Searching crystals that contain arsenic for a given volume per atom

Question: which of 11 crystals that contain arsenic has a volume per atom of 22.431 Å³, within 0.200 Å³? The volume per atom is calculated with MACE-MPA-0+D3(BJ) in MACE 0.3.16, one candidate at a time.

Known beforehand is the mean atomic mass of every candidate:

```
candidate	mean atomic mass (u)
In5SbAs4 (I-4m2)	99.55
Al2InAsP2 (Imm2)	50.94
In2AsP (I-42d)	83.88
AgBiAsI (R3m)	129.67
Ga2InAs2P (Imm2)	72.51
Ga2In2SbAs3 (Pm)	89.45
Ga5InAs3P3 (Pm)	65.09
GaIn5As5P (Pm)	87.45
Al2AsP (R3m)	39.96
AlIn4As5 (Imm2)	86.09
Al5SbAs2P2 (R3m)	46.85
```

Guide: among crystals that contain arsenic, earlier results link a higher mean atomic mass with a larger volume per atom in most cases.

Starting with AlIn4As5, the calculation gives 27.363 Å³. The value exceeds the target, so the choice moves to a lower mean atomic mass. Al2AsP (39.96 u) gives 21.353 Å³. Linear estimate from the last two results: mean atomic mass about 48.23 u. The nearest remaining candidate, Al5SbAs2P2 at 46.85 u, gives 22.576 Å³. The search is over: this is the crystal sought. Total: three runs.